At which biaxial strain in the (10-10) plane does the volume per atom of ZrHfN2 (P-6m2) come to 12.091 Å³, within 0.020 Å³? This was determined from vdW-DF-C09 calculations in SIESTA. Only a fixed set of settings can be used for the runs, namely 0, +0.75, +1.5 and +2.25 %.

Starting at 0 %, the result is 11.716 Å³. The value so far is too low. Since stretching a crystal usually gives it more volume, the next run uses +1.5 %, which gives 11.972 Å³. From a straight line through the two most recent results, the target should be met near +2.20 %. The run was made at +2.25 %, the nearest possible setting, giving 12.103 Å³. With this, the tolerance is satisfied and the search was stopped.